We search 13 bismuth-doped crystals for one with a substitution energy of 2.1 eV to within 0.3 eV, computing each candidate in turn with PBEsol in the unnamed code. The candidates and their distance to the site's neighbours, as obtained in earlier calculations, are:

```
candidate,crystal structure,defect,mean distance to neighbours (Å)
Na3Sn,I4/mmm,"Bi-doped, cell of 32 atoms",3.3925
Cu2HgSiTe4,I-42m,"Bi-doped, cell of 32 atoms",2.6756
HfTi2VO8,Cmm2,"Bi-doped, cell of 24 atoms",2.2862
In6TeSe3S2,–,"Bi-doped, sheet, cell of 36 atoms",2.8331
BeTe,wurtzite,"Bi-doped, cell of 36 atoms",2.4744
Ga2TeSe2,I4_1md,"Bi-doped, cell of 30 atoms",2.7116
GaIn3GeTe5,Imm2,"Bi-doped, cell of 30 atoms",2.9983
Nb3Sn,Pm-3n,"Bi-doped, cell of 32 atoms",2.9732
NiCu2SnSe4,I-4,"Bi-doped, cell of 32 atoms",2.7463
SbS2,–,"Bi-doped, sheet, cell of 30 atoms",2.9152
TiTaCN,R3m,"Bi-doped, cell of 52 atoms",2.3106
MnHg2S3,I-4m2,"Bi-doped, cell of 24 atoms",2.7062
Mg2HfGeO6,R3,"Bi-doped, cell of 40 atoms",2.2308
```

Prior data on bismuth-doped crystals link a larger distance to the site's neighbours with a lower substitution energy in most cases. This relation directs the search.

1. The first candidate is Bi-doped NiCu2SnSe4, with a substitution energy of 0.7 eV.
2. This is too low, so a crystal with a smaller distance to the site's neighbours follows: Bi-doped Cu2HgSiTe4, with 2.6756 Å. It gives 1.0 eV.
3. Drawing a straight line through the last two results suggests a distance to the site's neighbours near 2.4164 Å. The nearest remaining candidate is Bi-doped BeTe (2.4744 Å), giving 2.3 eV.

No further candidates need to be examined, since this crystal meets the tolerance.